We used UPET with PET-OMat-S to work out which biaxial strain in the (010) plane gave Ba2Ni5Ge4 (C2/m) a volume per atom of 19.88 Å³, allowing 0.04 Å³ either way. Only the settings -1.6, -0.8, 0, +0.8 and +1.6 % are admissible for the calculations.

To begin with we ran at 0 %, and the result was 19.43 Å³.

Since stretching a crystal usually gives it more volume, and our value was too low, we went to +1.6 % next. It came out at 19.86 Å³. That was within the tolerance, so we stopped there.